The question here is at which pressure the lattice parameter c of Si3C (P-4m2) reaches 4.928 Å, to within 0.004 Å. We answer it with Tersoff calculations in LAMMPS. Only a fixed set of settings is available for the runs, namely 0, 3, 6 and 9 GPa.

We begin at 0 GPa and obtain 4.958 Å. The result so far is too high. Since pressure usually shortens the lattice parameters, the next setting should lie on the side that corrects this, so we ran 3 GPa, which gave 4.928 Å. That is close enough to the target of 4.928 Å, and no further runs were needed. In total the search took two runs.